I looked for the strain along [11-20] under uniaxial stress that brings the uniaxial stress of AlBPN (P-6m2) to 7.0 GPa, within 0.8 GPa, using PBE+D3(BJ) in VASP 6.6.1. For reference, the setup only allows runs at -2, -1, +1 and +2 %.

The first run, at +1 %, gives 3.8 GPa. The current value is too low, and more stretching needs more tensile stress. That makes +2 % the sensible next step. It gave 7.5 GPa. That's within the tolerance, so the search is done.